Of 11 films with (100) faces that contain bromine, we looked for one with an ionisation energy of 4.857 eV to within 0.070 eV, calculating the ionisation energy with PBEsol in GPAW for one candidate at a time.

Earlier calculations had given the mean nearest-neighbour distance for every candidate, as listed below.

| candidate | crystal structure | film | mean nearest-neighbour distance (Å) |
|---|---|---|---|
| Cd3Br4F2(100) | I4/mmm | 7.9 Å | 2.412 |
| Cs3I2Br(100) | Cmmm | 15.7 Å | 3.761 |
| PbBrF(100) | P4/nmm | 6.2 Å | 2.619 |
| LiAlBr4(100) | Cmmm | 12.6 Å | 2.459 |
| LiAg2Br3(100) | Cmmm | 8.4 Å | 2.757 |
| Rb2CuBr2Cl2(100) | Cmce | 8.1 Å | 2.635 |
| CsAuBr3(100) | I4/mmm | 3.8 Å | 2.681 |
| Cs5Br4Cl(100) | I4/m | 22.6 Å | 3.485 |
| SrBrF(100) | P4/nmm | 6.3 Å | 2.657 |
| PbBr2(100) | rutile | 14.1 Å | 2.895 |
| K5Br2Cl3(100) | Immm | 6.7 Å | 3.088 |

In earlier results for films with (100) faces that contain bromine, the ionisation energy was mostly lower when the mean nearest-neighbour distance was larger. The candidates were chosen with this in mind.

The search began with PbBrF(100), at 5.877 eV. Too high: the next choice was K5Br2Cl3(100), whose mean nearest-neighbour distance was larger at 3.088 Å. The result was 5.569 eV. To bring the value down, we picked Cs5Br4Cl(100), with a larger mean nearest-neighbour distance of 3.485 Å, and obtained 5.459 eV. The value exceeded the target, so we moved to a larger mean nearest-neighbour distance and took Cs3I2Br(100) (3.761 Å), which gave 4.813 eV. This was the crystal the search had been looking for, found after four runs.